Searching among crystals that contain bismuth for a crystal with a chosen formation energy

Target for this search: a formation energy of 0.2110 eV/atom, within 0.0200 eV/atom, among 12 crystals that contain bismuth. Candidates are calculated in turn with PBEsol in VASP 6.6.1.

Known values of mean atomic mass for the candidates are collected below.

```
candidate    structure  mean atomic mass (u)
Li4Mg4Bi3As      P-43m                  68.9
Cu4BiAs3S4          Pm                  68.0
Ni2BiBr          P-4m2                 101.6
AuBiTe2            R3m                 165.3
In2BiSb         P2_1/m                 140.1
Na6BiP           P-6m2                  47.2
Bi2Sb2Te3S3         Cm                 114.0
InAu3BiSb         Cmme                 172.7
LaSc2BiO6           R3                  53.4
BaLaBiH8            C2                  44.8
GeBiSbTe4          R3m                 130.5
Bi2Sb2P3Cl3         Cm                  86.1
```

The choice of candidates draws on earlier results for crystals that contain bismuth, in which those with a higher mean atomic mass mostly show a higher formation energy.

Starting with Na6BiP, the calculation gives -0.3309 eV/atom.

Since the result is too low, Li4Mg4Bi3As is chosen next for its higher mean atomic mass of 68.9 u, and it gives -0.4931 eV/atom.

Contrary to the rule of thumb, the value for Li4Mg4Bi3As lies further off, so mean atomic mass does not settle everything. The search goes on from here. Since the result is too low, Ni2BiBr is chosen next for its higher mean atomic mass of 101.6 u, and it gives 0.2021 eV/atom.

Being within the tolerance, this crystal concludes the search.